For Sn2SeS3 (P3m1), we search for the biaxial strain in the (0001) plane at which the band gap equals 0.289 eV within 0.010 eV. All runs use PBE+D3(BJ) in VASP. Only -1, 0, +1 and +2 % are available as settings for the runs.

The search begins at +2 %, which gives 0.436 eV. We start at the end of the available settings, and the value comes out too high. The remaining settings all lie on one side, so we take +1 % next and find 0.362 eV. A linear estimate puts the target at about 0.0 %. The closest available setting is 0 %, which yields 0.284 eV. With this run the target 0.289 eV is met within the tolerance. The search is complete after three runs.